### Density of BaO2 (I4/mmm) as a function of strain along [001] under uniaxial stress

The aim is to find the strain along [001] under uniaxial stress at which BaO2 (I4/mmm) has a density of 5.784 g/cm³, within 0.004 g/cm³. Method: PBEsol in Quantum ESPRESSO. Runs are possible only at the following settings: -0.75, 0, +0.75 and +1.5 %.

The search starts at +0.75 %, with a result of 5.726 g/cm³. The current value is too low. It is known that stretching a crystal usually lowers its density. This points to -0.75 %, and the run there gives 5.782 g/cm³. This is within the tolerance of the target, so the search ends.